Search for a target lattice thermal conductivity at 300 K among crystals of space group P3m1

The aim is to find which of 13 crystals of space group P3m1 has a lattice thermal conductivity at 300 K of 59.98 W/(m K), within 2.00 W/(m K). The lattice thermal conductivity at 300 K is calculated for one candidate at a time with PET-MAD-S 1.6+D3(BJ) in UPET 0.3.1.

Known values of the mean atomic mass for all candidates are given in the table.

```
candidate,mean atomic mass (u)
MgZnSe2,61.9
In6As5P,91.2
AsTeI,109.8
AlBP2,24.9
MgCdS2,50.2
GaAlP2,39.7
AlInP2,50.9
Al2InP3,43.6
MgCdSe2,73.7
Al6As5P,47.3
SbTeI,125.4
BiTeI,154.5
MgCdTe2,98.0
```

Earlier results for crystals of space group P3m1 show that a higher mean atomic mass mostly goes with a lower lattice thermal conductivity at 300 K. This tendency guided the choice of candidates. MgCdTe2 is calculated first and gives 4.99 W/(m K). This result is too low, so a crystal with a lower mean atomic mass is taken next: AlBP2, with 24.9 u. It gives 68.97 W/(m K). A linear estimate based on the two most recent results suggests a mean atomic mass near 35.2 u. Calculated next is GaAlP2, the nearest remaining at 39.7 u, giving 58.83 W/(m K). As the result lies within the tolerance, the search ended with this crystal.